The aim is to find the pressure at which CaSnB2O6 (R-3) has a maximum zone-centre phonon frequency without LO shift of 1236.05 cm⁻¹, to within 3.00 cm⁻¹. The runs use PBEsol in VASP 6.6.1. Only the settings 0, 3, 6 and 12 GPa are available, so the search is limited to these values.

Run one is at 0 GPa. It gives 1222.12 cm⁻¹. The value from the first run, made at the extreme setting, is too low. With only one direction left, we take 3 GPa next. The result is 1237.47 cm⁻¹. That result is close enough to the target of 1236.05 cm⁻¹, and we stop after two runs. For exactly 1236.05 cm⁻¹, interpolation between the runs suggests a setting of about 2.72 GPa.